The search looks among 12 crystals that contain cobalt for one with a mean nearest-neighbour distance of 1.995 Å, within 0.020 Å. Each candidate is calculated in turn with PBEsol in VASP. The mean atomic mass is already available for each candidate. It is shown in the table.

| candidate | mean atomic mass (u) |
|---|---|
| TaNb2AlCo8 (R3m) | 72.10 |
| CoNi2Cu (P-6m2) | 59.97 |
| FeCo2NiB2 (Fmm2) | 42.34 |
| CoCuSO (Cm) | 42.63 |
| Co3Pd3Pt2 (P4mm) | 110.78 |
| Fe3Co3O8 (R-3m) | 33.74 |
| Al3CoPtRu (P4mm) | 72.67 |
| Co3Cu2Pd (P3m1) | 68.39 |
| Li2TiCoO4 (P2/m) | 23.08 |
| CoOs (P-3m1) | 124.58 |
| CoCuPt (P6_3/mmc) | 105.85 |
| CoNiSiGe (Pmn2_1) | 54.59 |

The search was guided by earlier results for crystals that contain cobalt. In these, the mean nearest-neighbour distance is mostly larger where the mean atomic mass is higher.

The search begins with Al3CoPtRu, which gives 2.524 Å. This is too high. A crystal with a lower mean atomic mass is next. This is Li2TiCoO4, with a mean atomic mass of 23.08 u. It gives 1.981 Å. This is the crystal that was looked for. No further crystals were checked.